**Finding the pressure at which Zn3Ge3P4F4 (Imm2) reaches a target mean nearest-neighbour distance**

The question here is at which pressure the mean nearest-neighbour distance of Zn3Ge3P4F4 (Imm2) reaches 2.281 Å, within 0.008 Å. Calculations with PBE in VASP are used to answer it. Within this work, runs are possible at 0, 1.5, 3 and 6 GPa and at no other settings.

A first run is made at 3 GPa and gives 2.150 Å. One run does not reveal in which direction a higher value lies, so a second run is made at 0 GPa. The result is 2.130 Å. Moving away from the target means the other side must be tried, so a run is made at 6 GPa, which yields 2.286 Å. This is within the tolerance, so the search ends here. By interpolation between the runs, the exact value of 2.281 Å corresponds to about 5.89 GPa.